### Finding the thickness of a film with (11-20) faces that gives Ga2In2AsN3 (R3m) the ionisation energy we want

So, for Ga2In2AsN3 (R3m): which thickness of a film with (11-20) faces brings its ionisation energy to 4.83 eV, to within 0.04 eV? We'll work it out with r2SCAN+D3(BJ)-ATM, using the unnamed code. Before any of this, the crystal structures were relaxed using r2SCAN. We can only run it at 3.5, 5.3, 7.1 and 8.9 Å, so those are the settings to pick from.

We start at 7.1 Å and get 5.12 eV. That's too high, and from one run we can't tell which way to go, so we try 3.5 Å. It gives 5.65 eV.

That step took us further off, so we switch sides and try 8.9 Å. It gives 4.84 eV. So we're within the tolerance, and that ends the search.